Which of 10 crystals of space group Pmm2 that contain phosphorus has a bulk modulus of 190 GPa within 2 GPa? To answer this, the bulk modulus was calculated candidate by candidate using PBEsol in VASP.

The candidates and their formation energies, as obtained in earlier calculations, are as follows.

| candidate | formation energy (eV/atom) |
|---|---|
| Al4SbAs2P | -0.352 |
| Al2In2Bi3P | 0.009 |
| Ga4SbAs2P | -0.260 |
| Al2In4As3P3 | -0.282 |
| In4SbAs2P | -0.149 |
| GaTlAsP | -0.049 |
| Al4SbPN2 | -0.550 |
| Nb2AsP | -0.916 |
| Al4As3P | -0.465 |
| Ga4SbAsP2 | -0.264 |

Among crystals of space group Pmm2 that contain phosphorus, a higher formation energy has mostly gone with a lower bulk modulus in earlier results, and the selection was made accordingly.

Starting with Ga4SbAsP2, the bulk modulus comes out as 70 GPa. The value lies below the target. Al4SbPN2, whose formation energy is lower at -0.550 eV/atom, was calculated next and gives 110 GPa. Too low. Moving to a lower formation energy, the next candidate is Nb2AsP (-0.916 eV/atom), which yields 191 GPa. This crystal meets the criterion, and the search stops here.